Crystals that contain manganese: selection by effective hole mass

Sought: a crystal, out of 10 crystals that contain manganese, whose effective hole mass is within 0.04 mₑ of 0.51 mₑ. Method: r2SCAN. Program: VASP 6.6.1. One candidate per run.

Table: band gap of the candidates, from earlier calculations.

```
candidate           band gap (eV)
Li2MnSnS4 (Pc)                1.9
MnCd3Te4 (Pmm2)               1.5
BaMnO3 (R3m)                  2.2
MnCd3S4 (Pmm2)                1.6
MnSiN2 (Pna2_1)               2.5
MnCdSe2 (R3m)                 0.7
Sc4MnZnSe8 (F-43m)            0.6
Mn2Cu4SiGeS8 (Pm)             0.9
Mn2PbTe2Se (Imm2)             0.6
MnCd3Se4 (Pmm2)               1.2
```

Trend for crystals that contain manganese from earlier results: larger band gap, mostly larger effective hole mass. The search follows this trend.

Starting with MnSiN2 gives 1.35 mₑ.

The value is above the target. The next candidate, Li2MnSnS4, has a smaller band gap (1.9 eV) and gives 0.92 mₑ.

A straight line through the previous two results gives a band gap of about 1.3 eV for the target. Next is MnCd3Se4 (1.2 eV), the nearest remaining, with 0.35 mₑ.

Linear estimate from the last two points: target at a band gap of about 1.4 eV. Closest remaining candidate: MnCd3Te4, at 1.5 eV. Result: 0.30 mₑ.

The result for MnCd3Te4 moved away from the target, against the rule of thumb. The band gap is therefore not all that counts. The search continues. Since the result falls short of the target, the search turns to MnCd3S4, whose band gap is larger, at 1.6 eV. Its result is 0.53 mₑ.

This crystal satisfies the tolerance for the target value 0.51 mₑ, which ends the search after five runs.